Among 14 crystals that contain scandium, the aim was a mean nearest-neighbour distance of 2.105 Å to within 0.030 Å. Each candidate was calculated in turn with LDA in the unnamed plane-wave code.

Each candidate's mean atomic mass, known beforehand, is listed here.

```
candidate	mean atomic mass (u)
SrSc2ZrO6 (R32)	36.48
Y2ScGaN4 (R-3m)	43.56
Sc2Te2Se (I-4m2)	84.82
ScAl2BiO6 (P4/mmm)	40.39
LuScAl2O6 (I-42m)	36.99
ScPO4 (I-4)	23.32
Sc3HfCu8 (R3m)	68.48
Sc3InN4 (Pm-3m)	38.21
YSc3O6 (R3)	31.98
Y2ScAl3N6 (C2/m)	32.31
MgSc4Al2Cd (R-3m)	46.31
ScAlGa2O6 (R3)	30.74
ScAlGa2O6 (Cm)	30.74
ScN (rock salt)	29.48
```

The choice was guided by earlier results for crystals that contain scandium: a higher mean atomic mass mostly went with a larger mean nearest-neighbour distance.

The search began with ScPO4, at 1.594 Å. This was too low, so the next candidate had a higher mean atomic mass: MgSc4Al2Cd, at 46.31 u. It gave 2.915 Å. From a straight line through the two latest results, the target lay near a mean atomic mass of 32.21 u. We took Y2ScAl3N6, at 32.31 u, and obtained 2.115 Å. That matched the target of 2.105 Å, so the search stopped after three runs.